**Biaxial strain in the (0001) plane as a handle on the band gap of Mo2Te3Se (P-6m2)**

Let's find, for Mo2Te3Se (P-6m2), the biaxial strain in the (0001) plane at which the band gap is 0.320 eV, allowing 0.004 eV either way. The calculations are done with rev-vdW-DF2 in Quantum ESPRESSO. Our options for the calculation are -1, -0.5, 0, +0.5 and +1 %. Any answer has to be one of these.

We start at 0 % and get 0.281 eV. Lower than we want. A single run can't show the direction, so we take -0.5 % next and get 0.302 eV.

Put a straight line through the last two results and it crosses the target around -0.93 %. The closest setting on offer is -1 %, which gives 0.321 eV. Close enough to 0.320 eV, and the search ends after three runs.